Calculations with PET-OMAD-S in UPET serve to determine the share of Te replaced by S at which Ga2Tl2Te3Se (Pma2) reaches a lattice parameter b of 8.0780 Å, within 0.0200 Å. Calculations can be carried out only at the following settings: 0, 33.3, 66.7, 83.3 and 100 %.

A first run at 66.7 % yields 8.0073 Å.

Too low so far. With only one run the direction is unknown, so 33.3 % is tried next and gives 8.1254 Å.

The search ends without a match. Settings 33.3 % and 66.7 % are neighbours, and their results bracket the target of 8.0780 Å, yet both fall outside the tolerance. Of the two, 33.3 % comes closest at 8.1254 Å. Linear interpolation places the target at about 47 %.